The aim is to find which of 11 crystals that contain selenium has a minimum direct gap of 0.817 eV, within 0.030 eV. The minimum direct gap is calculated for one candidate at a time with rVV10 in VASP 6.6.1.

Earlier calculations give the following values of volume per atom for the candidates.

```
candidate          volume per atom (Å³)
SnSeS (P-3m1)                      25.3
Sc2Ge2Se5 (P-3m1)                  24.5
HfSeS (P-3m1)                      24.2
Bi2TeSe2 (R-3m)                    32.1
SeO2 (Aea2)                        15.9
ScGe2SbSe5 (P3m1)                  25.2
Zr3Se2S4 (P-3m1)                   24.1
GeBi2Te2Se2 (R3m)                  31.4
WMoSe3S (P3m1)                     20.7
Ge2SeS (Pmc2_1)                    23.7
Mo4Te7Se (P3m1)                    26.0
```

Earlier results for crystals that contain selenium show that those with a larger volume per atom mostly have a smaller minimum direct gap. This was used to guide the choice of the next candidate. The first candidate is SnSeS, and its minimum direct gap comes out as 0.528 eV. This is too low, so a crystal with a smaller volume per atom is next: Ge2SeS, whose volume per atom is 23.7 Å³. It gives 1.254 eV. A straight line through the last two results puts the target at a volume per atom of about 24.7 Å³. Of the remaining candidates, Sc2Ge2Se5 comes nearest (24.5 Å³), and it gives 0.832 eV. This crystal is therefore the one the search was looking for.